# Selection of crystals of two elements by minimum direct gap

Calculations with mTASK in VASP are used to search 15 crystals of two elements for a minimum direct gap of 5.92 eV, within 0.20 eV. One candidate is calculated at a time. The geometries were taken from an earlier relaxation with HSE06. The table below lists the known mean atomic mass for each candidate.

<table>
<tr><th>candidate</th><th>structure</th><th>mean atomic mass (u)</th></tr>
<tr><td>SiSn</td><td>P6_3mc</td><td>73.4</td></tr>
<tr><td>GaN</td><td>zinc blende</td><td>41.9</td></tr>
<tr><td>NaO</td><td>P4_2/mnm</td><td>19.5</td></tr>
<tr><td>SiSn</td><td>P-3m1</td><td>73.4</td></tr>
<tr><td>ZnO</td><td>wurtzite</td><td>40.7</td></tr>
<tr><td>CdTe</td><td>wurtzite</td><td>120.0</td></tr>
<tr><td>In2S3</td><td>R-3c</td><td>65.2</td></tr>
<tr><td>GeTe</td><td>R3m</td><td>100.1</td></tr>
<tr><td>KO</td><td>P4_2/mnm</td><td>27.5</td></tr>
<tr><td>HfO2</td><td>P4_2/nmc</td><td>70.2</td></tr>
<tr><td>MgSe</td><td>zinc blende</td><td>51.6</td></tr>
<tr><td>SiC</td><td>P6_3mc</td><td>20.0</td></tr>
<tr><td>CdS</td><td>zinc blende</td><td>72.2</td></tr>
<tr><td>In2O3</td><td>R-3c</td><td>55.5</td></tr>
<tr><td>LiO</td><td>P4_2/mnm</td><td>11.5</td></tr>
</table>

Earlier results for crystals of two elements show that those with a higher mean atomic mass mostly have a smaller minimum direct gap. This guides the choice of the next candidate. Starting with ZnO, the calculation yields a minimum direct gap of 2.13 eV. With the result too low, a candidate with a lower mean atomic mass is selected, namely LiO at 11.5 u. It yields 5.98 eV. The crystal sought has thus been found after two runs.